WMoTe4 (single layer): effective hole mass controlled by biaxial strain in its plane

Question: at which biaxial strain in its plane does the effective hole mass of WMoTe4 (single layer) reach 0.58 mₑ, within 0.01 mₑ? Calculations with PBEsol in GPAW answer it. The accessible settings are limited to -1.2, 0, +1.2 and +2.4 %.

The first run, at +1.2 %, gives 0.52 mₑ.

Too low. With one run the direction is unknown, so a second run is made at -1.2 %. It gives 0.58 mₑ.

This matches the target of 0.58 mₑ within the tolerance, so the search ends after two runs.